The electronic permittivity of CaS (rock salt) depends on the pressure. We look for the setting that gives 5.203, within 0.009. Each run uses PBEsol in Quantum ESPRESSO 7.5. Our data set gives results at 0, 1, 2 and 4 GPa only.

The first run, at 4 GPa, gives 5.382. The first run used a setting at one end of the range and gave a value that is too high. Only settings on one side remain. The next run therefore uses 2 GPa, which gives 5.295.

The last two runs give a linear estimate of about -0.1 GPa. We choose 0 GPa, the closest setting, and find 5.208. This lies within the tolerance of the target, so the search ends.

Read the table from top to bottom to follow the runs as they happened.

| pressure (GPa) | electronic relative permittivity |
|---|---|
| 4 | 5.382 |
| 2 | 5.295 |
| 0 | 5.208 |